The task is to find the pressure that brings the volume per atom of Mg4As2O9 (P-3) to 9.80 Å³, within 0.03 Å³. Each run is a calculation with SevenNet-0 in SevenNet. The allowed settings are 0, 2, 4, 6 and 8 GPa, and no others.

Start with a run at 8 GPa. This gives 9.70 Å³. Physics helps here: pressure lowers the volume per atom. The current value is too low. So we move to 4 GPa. Its result is 9.93 Å³.

We draw a straight line through the last two results. It meets the target near 6.3 GPa. We run at 6 GPa, the closest setting, and get 9.81 Å³. That is close enough to 9.80 Å³. No further run is needed.